A search of crystals that contain yttrium for a given Debye temperature

The task is to find a crystal with a Debye temperature of 239 K, within 20 K, among 9 crystals that contain yttrium. The Debye temperature of each candidate is computed separately with rev-vdW-DF2 in CP2K.

For all candidates, the mean atomic mass is available beforehand:

| candidate | structure | mean atomic mass (u) |
|---|---|---|
| YAlN2 | R-3m | 36.0 |
| YCd3 | Fm-3m | 106.5 |
| YAuSn | half-Heusler | 134.9 |
| YAl2 | cubic Laves | 47.6 |
| YB2 | P6/mmm | 36.8 |
| YZn | CsCl type | 77.1 |
| YPd3 | Cu3Au type | 102.0 |
| YSc2N3 | Immm | 36.8 |
| YAl2InN4 | P-42m | 39.2 |

In earlier results for crystals that contain yttrium, crystals with a higher mean atomic mass mostly have a lower Debye temperature. This rule, which applies to crystals that contain yttrium, directs the search.

We begin with YB2 and obtain 781 K. This result is too high. A crystal with a higher mean atomic mass is tried next. That is YAuSn, with a mean atomic mass of 134.9 u. It gives 247 K. This is the required crystal. The search took two runs.